Identification of a crystal with the required volume per atom among crystals that contain cadmium

Which of 14 crystals that contain cadmium has a volume per atom of 28.1 Å³, within 0.9 Å³? Candidates are calculated one after another with r2SCAN in VASP.

For each candidate, the known mean atomic mass is given in the following table.

| candidate | mean atomic mass (u) |
|---|---|
| CdSiB4 (Pmmm) | 31 |
| MgCd3O4 (Cmc2_1) | 53 |
| ZnCdSe2 (Pmc2_1) | 84 |
| Cd4TeSeS2 (Amm2) | 90 |
| CdGeN2 (R-3m) | 53 |
| ZnCd2TeSe2 (P3m1) | 96 |
| Cd2SiO4 (I4/mmm) | 45 |
| Ca3CdO4 (Cmmm) | 37 |
| TiCd (R-3m) | 80 |
| RbCdF3 (cubic perovskite) | 51 |
| Zn2Cd2TeSe2S (Pmm2) | 84 |
| ZnCdHg2Te4 (Pmm2) | 136 |
| Zn3CdTeSeS2 (Cm) | 72 |
| CdPb4Te5 (C2/m) | 158 |

Earlier results for crystals that contain cadmium show that those with a higher mean atomic mass mostly have a larger volume per atom. This is used to guide the choice of candidates.

The search starts with CdGeN2, for which 16.4 Å³ is obtained. Since the value is too low, ZnCd2TeSe2 is calculated next for its higher mean atomic mass of 96 u. The result is 28.8 Å³. The crystal sought is thus identified after two runs.